We look for the biaxial strain in the (100) plane that brings the minimum direct gap of TeSeO4 (Ima2) to 4.220 eV (tolerance 0.020 eV), using HSE06 in VASP. The crystal structures come from an earlier relaxation with r2SCAN. Runs are possible only at -4.5, -3, -1.5 and 0 %.

At 0 %, the first result is 4.261 eV. The opening run takes an extreme setting. Its value comes out too high, so only the settings on one side stay in play. Next is -3 %, which gives 4.098 eV.

Since the results at -3 % and 0 % bracket the target, we try -1.5 % in between and get 4.185 eV. -1.5 % and 0 % sit next to each other in the list of settings. Their results enclose 4.220 eV, but each misses it by more than the tolerance. The search stops here with -1.5 % as the closest, at 4.185 eV. A straight line between the two points crosses the target near -0.8 %.